# A search among crystals that contain lanthanum for a chosen volume per atom

We looked for a crystal with a volume per atom of 23.7 Å³, within 0.4 Å³, among 9 crystals that contain lanthanum. Each candidate was calculated in turn with PW91 in Quantum ESPRESSO. The mean atomic mass of each candidate was already known and is listed in the following table.

| candidate | structure | mean atomic mass (u) |
|---|---|---|
| LaIrSi3 | I4mm | 83 |
| LaIn3 | Cu3Au type | 121 |
| La2PN | P4/mmm | 81 |
| LaCu2 | P6/mmm | 89 |
| LaSn3 | Cu3Au type | 124 |
| LaGa2 | P6/mmm | 93 |
| LaRhSi3 | I4mm | 65 |
| LaPd2 | P6/mmm | 117 |
| La3Sn | Cu3Au type | 134 |

Previous results had indicated that, among crystals that contain lanthanum, a higher mean atomic mass usually meant a larger volume per atom, and candidates were chosen with this in view.

A first calculation, for LaSn3, gave a volume per atom of 27.8 Å³.

The result exceeded the target, and a candidate with a lower mean atomic mass was chosen, LaGa2 at 93 u. This gave 24.1 Å³.

With this, the crystal in question had been found, and the search concluded.